This search covers 10 films that contain selenium. The target band gap is 2.58 eV, with a tolerance of 0.10 eV. One candidate at a time is calculated with PBE, using the unnamed code.

We already have the mean nearest-neighbour distance of each candidate from earlier calculations. The values are as follows.

```
candidate           crystal structure                     film  mean nearest-neighbour distance (Å)
Mg6Te2SeS3(10-10)                P31m                   12.8 Å                                 2.50
CdHgTeSe(11-20)                  P3m1                    4.6 Å                                 2.65
MgZnSe2(110)                   P4/mmm                   13.6 Å                                 2.64
ZnCdSe2(11-20)                    R3m                   16.8 Å                                 2.51
AgSe(110)                           –  10 Å, Se at the surface                                 2.54
SnPbSe2(11-20)                   R-3m                   17.3 Å                                 2.85
ZnCd2Se2S(100)                  I-4m2                   10.5 Å                                 2.50
Cd2Hg2Te3Se(11-20)                R3m                   11.6 Å                                 2.76
LuYSe2F2(11-20)                  R-3m                    4.0 Å                                 2.43
GeSn2Te2Se(11-20)                P3m1                    4.3 Å                                 2.79
```

For films that contain selenium, earlier results link mean nearest-neighbour distance and band gap. When the mean nearest-neighbour distance is larger, the band gap is mostly smaller. This guides the search. The search begins with SnPbSe2(11-20), which gives 0.58 eV. This is below the target. A smaller mean nearest-neighbour distance should help. AgSe(110) has a mean nearest-neighbour distance of 2.54 Å, and its result is 0.00 eV. With AgSe(110), the value moved the wrong way. The rule of thumb does not hold here. The mean nearest-neighbour distance alone does not decide the result. We continue. Since the result is too low, the next candidate has a smaller mean nearest-neighbour distance. It is LuYSe2F2(11-20), whose mean nearest-neighbour distance is 2.43 Å. The calculation gives 2.66 eV. This value is close enough to 2.58 eV. The search is complete after three runs.